Among 12 crystals of space group P-6m2, we seek one with an elastic constant C12 of 36 GPa to within 7 GPa, calculating the elastic constant C12 with r2SCAN in the unnamed plane-wave code for one candidate at a time.

The candidates are listed below together with their mean nearest-neighbour distance, as obtained in earlier calculations.

| candidate | mean nearest-neighbour distance (Å) |
|---|---|
| RbPb2AsBr2 | 3.200 |
| TiNbCo6 | 2.445 |
| HfNbN2 | 2.226 |
| TiNb2N3 | 2.193 |
| W2MoC3 | 2.196 |
| NbAlWC | 2.308 |
| CrMoCN | 2.066 |
| SrMgSi | 2.921 |
| RbSn2AsBr2 | 3.154 |
| TiCo6Mo | 2.442 |
| TaNb2CN2 | 2.221 |
| RbGe2AsBr2 | 2.995 |

Among crystals of space group P-6m2, previous calculations show that a larger mean nearest-neighbour distance generally accompanies a lower elastic constant C12. The selection is informed by this correlation. We begin with RbSn2AsBr2, for which the elastic constant C12 is 24 GPa. The result is below the target, so RbGe2AsBr2, with a smaller mean nearest-neighbour distance of 2.995 Å, is calculated next and gives 26 GPa. The last two results, joined by a straight line, point to a mean nearest-neighbour distance of about 2.200 Å. Among the candidates left, W2MoC3 is nearest, with 2.196 Å, and gives 240 GPa. A straight line through the last two results places the target at a mean nearest-neighbour distance of about 2.958 Å. Of the remaining candidates, SrMgSi (2.921 Å) comes closest and gives 34 GPa. The target is reproduced within the tolerance, and this crystal is accordingly selected.